**A target maximum gap near the Fermi level among hafnium-doped crystals that contain oxygen**

The question is which of 13 hafnium-doped crystals that contain oxygen reaches a maximum gap near the Fermi level of 2.1 eV, with a tolerance of 0.1 eV. PBEsol calculations in VASP test one candidate at a time.

Each candidate's change in volume per atom is known from earlier calculations and appears in the following table.

| candidate | crystal structure | defect | change in volume (%) |
|---|---|---|---|
| La2TiZnO6 | R-3 | Hf-doped, cell of 30 atoms | 0.181 |
| Ba4Nb2O9 | P6_3/m | Hf-doped, cell of 30 atoms | 1.071 |
| YTaO4 | P2_1 | Hf-doped, cell of 24 atoms | -1.684 |
| ScNbSi2O8 | I-4m2 | Hf-doped, cell of 48 atoms | 1.020 |
| BaSb2O6 | P-31m | Hf-doped, cell of 27 atoms | 0.629 |
| SrTiO3 | I4/mcm | Hf-doped, cell of 40 atoms | 2.062 |
| LaAlO3 | R-3c | Hf-doped, cell of 40 atoms | -0.671 |
| Mg2TiGeO6 | R3 | Hf-doped, cell of 40 atoms | 1.397 |
| Sc2AlInO6 | R3 | Hf-doped, cell of 40 atoms | 1.713 |
| BaSrTi2O6 | Pmm2 | Hf-doped, cell of 40 atoms | 2.010 |
| Ba2ZrO4 | I4/mmm | Hf-doped, cell of 35 atoms | -0.339 |
| Y2Ge2O7 | C2/m | Hf-doped, cell of 33 atoms | -2.093 |
| BaSrZrTiO6 | I-4 | Hf-doped, cell of 40 atoms | -0.281 |

Earlier results for hafnium-doped crystals that contain oxygen link change in volume per atom and maximum gap near the Fermi level: where the change in volume per atom is larger, the maximum gap near the Fermi level is mostly smaller. This rule guides the search.

First up is Hf-doped BaSrZrTiO6, with a result of 2.5 eV. Too high, so the search moves to a larger change in volume per atom. Hf-doped BaSb2O6, at 0.629 %, gives 2.8 eV. Contrary to the rule of thumb, Hf-doped BaSb2O6 lands further from the target. Change in volume per atom alone does not decide the outcome, and the search continues. Since the value is too high, Hf-doped SrTiO3 follows, with its larger change in volume per atom of 2.062 %. The result is 2.1 eV. It is therefore the crystal that was sought, and no further candidates need checking.